At what thickness of a film with (0001) faces does the work function of Zr3CN (R-3) come to 4.514 eV, within 0.008 eV? This is answered by calculations with PBEsol, carried out in Quantum ESPRESSO. Within this data set, results can only be looked up at 5.3, 10.5, 15.8 and 21.1 Å.

The first setting tried is 15.8 Å, and the result is 4.643 eV. The value is above the target, and a single run does not show the direction to take. A second run at 10.5 Å gives 4.626 eV.

The direction was right, but the step was too short. The next run, at 5.3 Å, gives 4.515 eV. This is within the tolerance, and the search ends after three runs.